Using PET-MAD-S 1.6 in UPET 0.3.1, we searched for the pressure that brings the volume per atom of Sr2Ti2Se3O3 (Cmmm) to 17.36 Å³, with a tolerance of 0.05 Å³. Only the settings 0, 1.5, 3, 4.5 and 6 GPa were available for runs, and no values between them have been computed.

We began at 3 GPa and obtained 17.83 Å³. Since pressure lowers the volume per atom, and the value found so far was too high, the search shifted to 6 GPa, where the result was 17.38 Å³. That is close enough to the target of 17.36 Å³, and no further runs were needed.